Calculations with MACE at the MACE-MPA-0+D3(BJ) level were carried out candidate by candidate to find which of 10 crystals of space group Ima2 that contain oxygen has a mean nearest-neighbour distance of 2.236 Å within 0.020 Å.

The table below gives the known mean atomic mass for all candidates.

| candidate | mean atomic mass (u) |
|---|---|
| Ba2In2O5 | 64.92 |
| HfGeO4 | 52.52 |
| CO2 | 14.67 |
| HfSiO4 | 45.10 |
| Ca2In2O5 | 43.31 |
| SnSiO4 | 35.13 |
| SiO2 | 20.03 |
| Sr2In2O5 | 53.88 |
| GeO2 | 34.88 |
| SiGeO4 | 27.45 |

In earlier results for crystals of space group Ima2 that contain oxygen, crystals with a higher mean atomic mass mostly had a larger mean nearest-neighbour distance as well, which guides the selection here. Calculated first, Sr2In2O5 has a mean nearest-neighbour distance of 2.175 Å. As the result is too low, Ba2In2O5 was taken next because of its higher mean atomic mass, 64.92 u, and it gives 2.230 Å. This crystal is therefore the one that was looked for, and the search ends after two runs.